Here we search for one setting. What pressure brings the density of ScGaCu2O4 (P-3m1) to 5.49 g/cm³? We accept any result within 0.02 g/cm³. The runs use VASP with PBEsol. The answer must come from the settings we can actually run. Those are 0, 3, 6 and 12 GPa, and only those.

Our starting point is 0 GPa. There the value is 5.38 g/cm³.

Physics tells us that pressure raises the density. The value is too low, so we step to 6 GPa. The result is 5.59 g/cm³.

A linear estimate from the last two runs puts the target near 3.1 GPa. We take the closest setting we have, 3 GPa. The result is 5.49 g/cm³.

This is close enough to the target of 5.49 g/cm³. We stop here.